Search among crystals of three elements for a crystal with a specified maximum zone-centre phonon frequency without LO shift

From 17 crystals of three elements, a crystal with a maximum zone-centre phonon frequency without LO shift of 327.94 cm⁻¹, within 20.00 cm⁻¹, was sought. Each candidate was calculated individually with CHGNet 0.3.0+D3(BJ) in the chgnet package.

The table below gives the volume per atom for each candidate, as obtained in previous calculations.

\begin{tabular}{lrr}
\hline
candidate & structure & volume per atom (Å³) \\
\hline
Al2GaN3 & P3m1 & 10.8 \\
MgHgI4 & P-4m2 & 39.1 \\
AlInAs2 & R3m & 25.1 \\
ZnCdSe2 & P3m1 & 25.5 \\
CsPbBr3 & cubic perovskite & 42.2 \\
BaTiO3 & R3m & 13.1 \\
CaMg2N2 & P-3m1 & 12.9 \\
WMoSe4 & P-6m2 & 19.9 \\
SrMg2N2 & P-3m1 & 14.1 \\
GaCuSe2 & I-42d & 21.6 \\
La4PdO8 & Cmmm & 14.0 \\
YNiBi & half-Heusler & 22.1 \\
Cd2SeS & P3m1 & 26.9 \\
Cd2SeS & P-4m2 & 26.9 \\
HfTiS4 & P2/m & 19.9 \\
AgBiS2 & R-3m & 21.3 \\
AlInP2 & R3m & 22.3 \\
\hline
\end{tabular}

Earlier results for crystals of three elements had shown a tendency for those with a larger volume per atom to have a lower maximum zone-centre phonon frequency without LO shift, and the search made use of this. A first calculation for Cd2SeS (P-4m2) yielded a maximum zone-centre phonon frequency without LO shift of 222.86 cm⁻¹. Since the value fell short of the target, the next candidate had a smaller volume per atom. This was GaCuSe2 (21.6 Å³), which gave 199.22 cm⁻¹. With GaCuSe2, the value departed from the target, contrary to the guide. Since the volume per atom was evidently not the only influence, more candidates were tried. The next candidate, SrMg2N2, was chosen for its smaller volume per atom of 14.1 Å³, because the previous value was too low. It gave 465.44 cm⁻¹. The result was too high, so a crystal with a larger volume per atom was chosen next: WMoSe4, with a volume per atom of 19.9 Å³. It gave 318.10 cm⁻¹. This value agreed with the target of 327.94 cm⁻¹ within the tolerance, and the crystal was taken as the one sought.